The question here is at which pressure the density of MgH2O2 (P-3m1) reaches 2.501 g/cm³, within 0.010 g/cm³. I answered it with PBE+D3(BJ) calculations in Quantum ESPRESSO. We were limited to runs at 0, 1.5, 3 and 6 GPa.

The search begins at 0 GPa. Here the result is 2.431 g/cm³. So far the result is too low. Since pressure raises the density, the next setting should be 1.5 GPa. The run with 1.5 GPa gives 2.497 g/cm³. This value is close enough to 2.501 g/cm³. No further runs are needed.